Finding a crystal with a chosen elastic constant C44 among crystals of two elements

Our task is to find, among 8 crystals of two elements, a crystal with an elastic constant C44 of 79.97 GPa, within 5.00 GPa. Each candidate gets its own r2SCAN calculation in VASP.

From earlier calculations we already have the volume per atom of each candidate, and we put them in a table.

| candidate | structure | volume per atom (Å³) |
|---|---|---|
| AlN | wurtzite | 10.4 |
| SiO2 | Pa-3 | 7.3 |
| Rh2Sb | antifluorite | 18.0 |
| Cu3Au | Cu3Au type | 13.1 |
| CaHg | CsCl type | 26.6 |
| PtAs2 | Pa-3 | 18.1 |
| BeNi | CsCl type | 8.7 |
| VSi | rock salt | 14.5 |

We lean on a trend from earlier results. In crystals of two elements, the ones with a larger volume per atom mostly show a lower elastic constant C44, and that tells us where to look.

We try CaHg first and find 30.79 GPa. The result is below the target, so we go for a smaller volume per atom. With PtAs2, at 18.1 Å³, we get 80.03 GPa. Here we find it: this is the crystal we are after.